Calculations with PBEsol, performed in Quantum ESPRESSO, are used to find the biaxial strain in the (001) plane that brings the mean nearest-neighbour distance of InCuAgIr (Pmmm) to 2.7290 Å within 0.0030 Å. The settings accessible to the calculations are restricted to -2.25, -1.5, -0.75 and 0 %.

Starting at −2.25 %, the calculation yields 2.6686 Å. Because stretching a crystal usually moves its atoms apart, and the current value is too low, the search was moved to −0.75 %. There, 2.7095 Å was obtained. A linear estimate from the last two runs places the target at about −0.03 %. The calculation is therefore performed at 0 %, the closest available setting, and yields 2.7301 Å. The result therefore agrees with the target of 2.7290 Å within the tolerance, so no further runs were made. In total, three runs were required.